Among 13 single layers that contain bromine, the one with a minimum direct gap of 4.584 eV, within 0.080 eV, was sought. The minimum direct gap was calculated for one candidate at a time with PBEsol in GPAW. The candidates are listed below together with their mean nearest-neighbour distance, as determined in earlier calculations.

| candidate | mean nearest-neighbour distance (Å) |
|---|---|
| PbBrF | 2.7261 |
| Mg2GeBr6 | 2.6831 |
| BiBr3 | 2.8674 |
| SnBr2 | 2.9784 |
| CaZnBr4 | 2.6668 |
| LuNbBr2N2 | 2.2828 |
| BaIBr | 3.2830 |
| Mg2Br3F | 2.4685 |
| ZnCdBr4 | 2.6402 |
| PbIBr | 3.0888 |
| Mg2SnBr6 | 2.7038 |
| GaSBr | 2.4545 |
| Bi2BrClO2 | 2.5718 |

For single layers that contain bromine, earlier results indicate that the minimum direct gap is mostly larger where the mean nearest-neighbour distance is larger. This was taken into account when the candidates were chosen.

The calculation for BiBr3, taken first, gave 3.095 eV. Too low a result led to the choice of a crystal with a larger mean nearest-neighbour distance, namely BaIBr (3.2830 Å), which yielded 4.601 eV. This crystal was therefore identified as the one sought, after two runs.